Here the biaxial strain in the (001) plane serves as the setting to be tuned. The goal is an in-plane stress of −6.52 GPa for NaLiTi2O4 (C2/m), within 0.60 GPa, as calculated with PBEsol in VASP. The calculations are available only at the following settings: -2, -1, +1 and +2 %.

At +2 %, the result is 5.35 GPa. It is known that more stretching needs more tensile stress. With the current value too high, this fixes the side on which the next setting lies. The run at +1 % gave 2.83 GPa. A linear estimate puts the target at roughly −2.7 %. The nearest setting, −2 %, gives −6.52 GPa. With this result, the target of −6.52 GPa is met within the tolerance. The search is complete.